We search 13 crystals of space group C2/m for one with a formation energy of -0.509 eV/atom, allowing 0.100 eV/atom either way. Each candidate is calculated on its own, with SevenNet-l3i5 in SevenNet.

Each candidate's mean nearest-neighbour distance is known from earlier calculations, as shown in this table:

```
candidate   mean nearest-neighbour distance (Å)
Ta2CrC3                                   2.144
YSc4AlN6                                  2.209
SrLaPd4As4                                2.705
Sc2InN3                                   2.267
HfNb2C3                                   2.252
Hf5N5O2                                   2.174
Mg6CdHgF16                                2.034
Zr7NbN8                                   2.275
KSrFe4As4                                 2.513
Sr2RuSnO6                                 2.127
FeCo2Se4                                  2.390
TaW3Si6Ge2                                2.649
Sr2MgB2O6                                 1.673
```

Here is a helpful pattern from earlier results: among crystals of space group C2/m, the mean nearest-neighbour distance and the formation energy mostly rise together. So we let the mean nearest-neighbour distance guide our choice. The first candidate is HfNb2C3, which gives -0.724 eV/atom. Too low. So we look for a larger mean nearest-neighbour distance and choose Zr7NbN8, at 2.275 Å. Its result is -1.623 eV/atom. Here the rule of thumb fails, since Zr7NbN8 gives a value further from the target. The mean nearest-neighbour distance is not all that matters, so we keep searching. To bring the value up, we go to a crystal with a larger mean nearest-neighbour distance: TaW3Si6Ge2, at 2.649 Å. This gives -0.271 eV/atom. The linear estimate from the last two results is a mean nearest-neighbour distance of about 2.583 Å. Among those left, KSrFe4As4 is nearest at 2.513 Å, and its result is -0.446 eV/atom. We have found our crystal, so the search is finished.